Screening films that contain niobium for a target density of states near the Fermi level

This search looks for a crystal with a density of states near the Fermi level of 0.43 states/eV per atom, within 0.03 states/eV per atom, among 11 films that contain niobium. Each candidate in turn gets a PBEsol calculation in the unnamed plane-wave code. For each candidate, earlier calculations supply the mean nearest-neighbour distance, shown in the table that follows.

```
candidate,crystal structure,film,mean nearest-neighbour distance (Å)
HfTaNbC3(11-20),P3m1,9.5 Å,2.164
Zr3NbC2N2(11-20),R-3m,8.1 Å,2.168
NbVIr2(101),–,"9 Å, V at the surface",2.594
Nb8Au(101),I4/mmm,9.5 Å,2.696
Hf2TiNbC4(010),C2/m,7.9 Å,2.146
NbSiAs(100),P4/nmm,8.7 Å,2.562
Nb2AsP(010),Imm2,15.3 Å,2.520
NbC(110),rock salt,7.9 Å,2.142
ZrHfNbN3(11-20),P3m1,6.3 Å,2.117
Nb3V2Rh5(101),–,"11 Å, V at the surface",2.608
Ti4NbRu5(101),P4/m,8.4 Å,2.506
```

Earlier results for films that contain niobium show that those with a larger mean nearest-neighbour distance mostly have a higher density of states near the Fermi level. This guides the choice of the next candidate.

1. The first candidate is NbSiAs(100), with a density of states near the Fermi level of 0.49 states/eV per atom.
2. The result lies above the target. We move to a smaller mean nearest-neighbour distance and take Nb2AsP(010) (2.520 Å), which yields 0.43 states/eV per atom.

With this result, the crystal matches the target, and the search finishes.